The share of Pd replaced by Au at which the transverse speed of sound of Pd (fcc) attains 1.36 km/s, within 0.07 km/s, was located by means of PET-OMat-S calculations in UPET 0.3.1. Runs are available at 0, 25, 50, 75 and 100 % and at no other settings.

At 25 %, the initial run gave a value of 1.68 km/s. As this exceeds the target and the direction of change was not yet known, we performed a further calculation at 0 %, which yielded 1.77 km/s. The step took the value away from the target. A run on the other side, at 50 %, returned 1.35 km/s. The result is within the tolerance, and no further runs were needed. In total the search took three runs. Interpolating between the runs, exactly 1.36 km/s would be reached at about 49.2 %.